Screening films that contain aluminium for a chosen electron affinity

Among 16 films that contain aluminium, we seek one whose electron affinity is 3.3 eV, to within 0.1 eV. Each candidate is calculated in turn with LDA, using GPAW 26.7.0. The structures on which these results rest had been relaxed with PBEsol beforehand.

Earlier work has established the band gap of all candidates. The values are as follows.

| candidate | crystal structure | film | band gap (eV) |
|---|---|---|---|
| GaAlAs2(110) | Pmn2_1 | 7.2 Å | 0.6 |
| Al2O3(0001) | P3_121 | 11.0 Å | 3.5 |
| Al2GaAs3(11-20) | P3m1 | 8.0 Å | 1.1 |
| Al5GaN6(10-10) | – | 9 Å, Al at the surface | 2.9 |
| Al5GaO9(0001) | – | 13 Å, Ga at the surface | 4.0 |
| AlBAsN(010) | Cm | 5.3 Å | 1.3 |
| Al2GaSbAs2(11-20) | P3m1 | 8.3 Å | 0.8 |
| AlIn3N4(10-10) | – | 12 Å, Al at the surface | 0.5 |
| AlGaPN(11-20) | P3m1 | 3.5 Å | 2.5 |
| AlAs(10-10) | – | 14 Å, As at the surface | 1.4 |
| AlGaInSb3(11-20) | P3m1 | 8.9 Å | 0.7 |
| AlGa2P3(100) | Imm2 | 5.8 Å | 0.4 |
| LiAlO2(001) | P4_12_12 | 6.3 Å | 3.8 |
| Al2GaP3(010) | Imm2 | 11.6 Å | 1.2 |
| Li4TaAlO6(010) | Amm2 | 15.5 Å | 3.1 |
| CaLiAlF6(11-20) | P312 | 10.0 Å | 6.2 |

Among films that contain aluminium, a larger band gap has mostly gone together with a smaller electron affinity in earlier results. We use this tendency to choose among the candidates. For Al2GaSbAs2(11-20), the first candidate, the electron affinity is found to be 4.4 eV. Since the value is too high, the next candidate should have a larger band gap. We choose Li4TaAlO6(010) (3.1 eV), which gives 2.3 eV. From a linear estimate based on the last two results, the target should lie at a band gap of about 2.0 eV. The nearest candidate left is AlGaPN(11-20) (2.5 eV), which gives 3.4 eV. This crystal is therefore the one sought, and the search ends here.